Finding a match for a specified elastic constant C12 among crystals of space group R3m

The goal was to identify which of 10 crystals of space group R3m has an elastic constant C12 of 132 GPa to within 4 GPa. For this purpose, the elastic constant C12 was calculated with PET-OMat-S+D3(BJ) in UPET 0.3.1, one candidate after another.

The table below lists the formation energy of each candidate, as known from earlier calculations.

```json
[
  {"candidate": "Zn3Cd2SeS4", "formation energy (eV/atom)": -0.729},
  {"candidate": "ZnSiN2", "formation energy (eV/atom)": -0.631},
  {"candidate": "Zr2BrN2Cl", "formation energy (eV/atom)": -1.980},
  {"candidate": "MnBiSbTe4", "formation energy (eV/atom)": -0.173},
  {"candidate": "CdHgAsBr", "formation energy (eV/atom)": -0.233},
  {"candidate": "AlIn4Sb3As2", "formation energy (eV/atom)": -0.072},
  {"candidate": "Sc4Al2GaN7", "formation energy (eV/atom)": -1.594},
  {"candidate": "Mo2TeSeS2", "formation energy (eV/atom)": -0.713},
  {"candidate": "Sc2GaIn2N5", "formation energy (eV/atom)": -0.797},
  {"candidate": "Y2Sc2InN5", "formation energy (eV/atom)": -1.564}
]
```

Earlier results for crystals of space group R3m link a higher formation energy to a lower elastic constant C12 in most cases, and this tendency served as a guide in choosing among them.

The search started with Mo2TeSeS2, whose elastic constant C12 comes out as 56 GPa. This is below the target, so we turned to a crystal with a lower formation energy, namely Sc4Al2GaN7 (-1.594 eV/atom), which gives 131 GPa. This candidate is accordingly the crystal in question, which brought the search to an end.